### Finding the biaxial strain in the (11-20) plane that gives AlSb (wurtzite) a target density

Using PBE in VASP, I searched for the biaxial strain in the (11-20) plane that gives AlSb (wurtzite) a density of 4.02 g/cm³, within 0.01 g/cm³. The available settings are -0.5, 0, +0.5 and +1 %, and I have no runs between them.

The run at 0 % comes first and gives 4.08 g/cm³. Because stretching a crystal usually lowers its density and the current value is too high, the next setting to try is +1 %. It gives 4.03 g/cm³. This is within the tolerance, so I stopped after two runs.